Among 9 crystals of space group P6_3mc, we seek one with a band gap of 2.001 eV ± 0.050 eV, computing candidates in turn with GLLB-SC using GPAW. The calculations use structures previously relaxed with PBE+D3(BJ).

Each candidate's mean atomic mass is available beforehand:

```
candidate  mean atomic mass (u)
GaInSe2                    85.6
WSeS                       98.3
GaSe                       74.3
MoTeSe                    100.8
GaTe                       98.7
SnS2                       60.9
GaS                        50.9
PtS2                       86.4
WTeS                      114.5
```

Among crystals of space group P6_3mc, a higher mean atomic mass has mostly gone with a smaller band gap in earlier results, and this guides the search.

The calculation begins with WTeS and yields 0.840 eV.

Too low. A lower mean atomic mass is needed, so GaInSe2 (mean atomic mass 85.6 u) is calculated, giving 0.974 eV.

The value is too low. SnS2, with a lower mean atomic mass (60.9 u), gives 2.120 eV.

The value is too high. GaSe, with a higher mean atomic mass (74.3 u), gives 1.505 eV.

The search ends without a match. The results so far and the guiding rule place the wanted mean atomic mass between 60.9 u and 74.3 u, but no untried candidate falls in this interval. The closest result is that of SnS2, at 2.120 eV.